We seek the share of Y replaced by Sc at which Y4ZrHfO10 (Amm2) has a mean nearest-neighbour distance of 2.10 Å, to within 0.01 Å. The answer comes from SevenNet-0 calculations run in SevenNet 0.13.0. No settings other than 0, 25, 50, 75 and 100 % can be run.

A first run at 100 % gives 2.06 Å.

The first run used an extreme setting, and its value was too low. Only settings on one side therefore remain. The next run uses 75 %. It gives 2.08 Å.

Drawing a straight line through the two latest points places the target near 50 %. The run is made at 50 %, the nearest available setting, and gives 2.10 Å.

The target of 2.10 Å is thus met within the tolerance. The search ends after three runs.